The share of S replaced by Se at which LiGaS2 (I-42d) reaches a target lattice parameter c

Runs with HISS+SOC in the unnamed code are used to determine the share of S replaced by Se at which LiGaS2 (I-42d) has a lattice parameter c of 10.490 Å, within 0.030 Å. Runs can be carried out at 0, 25, 50, 75 and 100 %, and nowhere in between.

The first run, at 0 %, gives 10.234 Å. With the first result too low at an end of the range, only one side of the settings was left to try. Setting 25 % came next and yielded 10.362 Å. A linear estimate from the last two runs puts the target at roughly 50 %. The closest setting available is 50 %, and it gives 10.500 Å. The result is within the tolerance, and no further runs are needed.